### Which of the crystals of space group C2/m has the wanted minimum direct gap

Target: a minimum direct gap of 2.7 eV, give or take 0.1 eV. Candidates: 10 crystals of space group C2/m. Method: PBE in the unnamed code, one crystal per run.

Earlier calculations give the mean nearest-neighbour distance for each candidate, as follows.

```
candidate   mean nearest-neighbour distance (Å)
Si3Ge                                     2.380
Sc4GaN5                                   2.217
Mg4Zn3O7                                  2.124
Sc4InN5                                   2.229
Na2CO3                                    1.691
NaLi2Bi3S6                                2.776
Sc4AlN5                                   2.187
GaInO3                                    1.923
V2Cd2O7                                   1.816
Sc3Al2N5                                  2.090
```

For crystals of space group C2/m, earlier results point one way: a larger mean nearest-neighbour distance mostly comes with a smaller minimum direct gap. The choice of candidate follows this. The first run, for Sc4GaN5, gives 1.3 eV. Too low. So next a crystal with a smaller mean nearest-neighbour distance: V2Cd2O7, whose mean nearest-neighbour distance is 1.816 Å. It gives 2.7 eV. So this is the crystal we were looking for.